# Setting the lattice parameter b of GaInP2 (Cm) by varying the share of In replaced by Al

The question is this. At which share of In replaced by Al does the lattice parameter b of GaInP2 (Cm) reach 3.86 Å, within 0.01 Å? Calculations with PET-MAD-S 1.6 in UPET 0.3.1 will answer it. Only the settings 0, 33.3, 66.7 and 100 % can be computed. Values between them are not available.

We begin at 0 %. The result is 4.00 Å. The value from the first run is too high. That run used the outermost setting, so nothing lies further in that direction. We therefore turn to 66.7 %, and obtain 3.91 Å. The direction was correct, yet the target was not reached. We continue to 100 %. The result is 3.86 Å. The target of 3.86 Å is thus met. The search required three runs.